The task is to find a crystal with an elastic constant C11 of 145 GPa, within 7 GPa. There are 14 crystals that contain strontium to choose from. We calculate them one by one with r2SCAN in VASP 6.6.1. Earlier calculations give the formation energy of each candidate. The table below lists them.

| candidate | structure | formation energy (eV/atom) |
|---|---|---|
| Cs3Sr | Cu3Au type | 0.1391 |
| SrNi2O6 | P-31m | -1.1886 |
| SrAlGeH | P3m1 | -0.6159 |
| SrC2 | I4/mmm | -0.2160 |
| SrSi2 | P4_132 | -0.4229 |
| SrCu2S2 | I4/mmm | -1.0727 |
| SrAlSnH | P3m1 | -0.5492 |
| Sr3AsBr3 | Pm-3m | -2.1920 |
| BaSrZr2O6 | P4/mmm | -3.6249 |
| SrMg2Bi2 | P-3m1 | -0.7604 |
| SrPt2O6 | P-31m | -1.1541 |
| SrCd2P2 | P-3m1 | -0.7385 |
| SrS | rock salt | -2.4681 |
| SrCa3 | Cu3Au type | 0.0137 |

The formation energy helps us here. In earlier results for crystals that contain strontium, crystals with a higher formation energy mostly had a lower elastic constant C11. We start with SrSi2. The result is 92 GPa. The result is too low. A crystal with a lower formation energy should help. We choose SrCu2S2, at -1.0727 eV/atom, and get 146 GPa. This crystal meets the target of 145 GPa. The search ends after two runs.